Among 12 crystals of space group C2/m that contain carbon, a crystal with a formation energy of −1.0830 eV/atom within 0.0700 eV/atom is sought. The formation energy is obtained for one candidate after another from r2SCAN calculations in the unnamed code. The following table summarises the mean nearest-neighbour distance of the candidates, taken from earlier calculations.

\begin{tabular}{lr}
\hline
candidate & mean nearest-neighbour distance (Å) \\
\hline
LuCN & 1.681 \\
Zr2CN & 2.308 \\
Ta2Nb3C5 & 2.224 \\
Co8BC3 & 1.890 \\
Ge3SnC4 & 1.804 \\
Ti6C5 & 2.082 \\
Hf6C5N & 2.307 \\
Nb3CN2 & 2.187 \\
TaNbVC3 & 2.139 \\
Zr3CN2 & 2.300 \\
TiNbCN & 2.162 \\
ScCN & 1.629 \\
\hline
\end{tabular}

Within crystals of space group C2/m that contain carbon, earlier results show a lower formation energy for most of those with a larger mean nearest-neighbour distance. This serves as a guide in choosing among the candidates.

A first calculation, for Zr3CN2, gives −1.6992 eV/atom. The result lies below the target, so Ti6C5 is taken next because of its smaller mean nearest-neighbour distance of 2.082 Å. It gives −1.0444 eV/atom. The crystal sought has thus been found after two runs.